To find a crystal among 13 point defects in crystals that contain zirconium with a change in volume per atom of -1.2 % to within 0.1 %, sequential PBE+D3(BJ) calculations were carried out in GPAW.

Prior calculations supplied the distance to the site's neighbours for the candidates, which is tabulated as follows.

```
candidate   crystal structure                                          defect  mean distance to neighbours (Å)
ZrSeS                    P3m1                      Bi-doped, cell of 27 atoms                            3.069
ZrTiTe2Se2                 Pm                      Cl-doped, cell of 24 atoms                            2.611
ZrSnSe2S2                P3m1                      Bi-doped, cell of 24 atoms                            2.732
ZrTi2S6                 P-3m1                      Sc-doped, cell of 36 atoms                            2.512
ZrTeSe                  P-6m2                                          25% As                            2.593
ZrHf2Se6                P-3m1                      Cl-doped, cell of 36 atoms                            2.677
ZrTiSe2S2                P3m1  25% As, −3% biaxial strain in the (0001) plane                            2.780
ZrSnSeS3                 P3m1                      Bi-doped, cell of 24 atoms                            2.712
ZrMoTeS3                 P3m1                      Ta-doped, cell of 24 atoms                            2.444
ZrWSe2S2                 P3m1                                          25% Cl                            2.611
ZrTiSn2S8                P3m1                                         12.5% P                            2.488
ZrHf3SeS7                  Cm                       Y-doped, cell of 24 atoms                            2.667
ZrHf3Se5S3               P3m1                      Bi-doped, cell of 36 atoms                            2.810
```

Candidates were chosen according to earlier findings for point defects in crystals that contain zirconium, in which a larger distance to the site's neighbours mostly accompanied a larger change in volume per atom.

First, -0.9 % was obtained for ZrTiSe2S2 with 25% As. As the result was too high, Bi-doped ZrSnSe2S2 followed, with a smaller distance to the site's neighbours of 2.732 Å. It gave 1.3 %. The calculation for Bi-doped ZrSnSe2S2 departed from the rule of thumb and moved the result away from the target, showing that more than the distance to the site's neighbours mattered. We continued the search. Since the value exceeded the target, the next candidate was chosen with a smaller distance to the site's neighbours. The calculation for Ta-doped ZrMoTeS3 (2.444 Å) yielded -1.4 %. From a straight line through the two latest results, the target was expected near a distance to the site's neighbours of 2.465 Å. We therefore calculated ZrTiSn2S8 with 12.5% P, with 2.488 Å, and obtained -1.1 %. After four runs, ZrTiSn2S8 with 12.5% P was found to meet the target, with -1.1 %.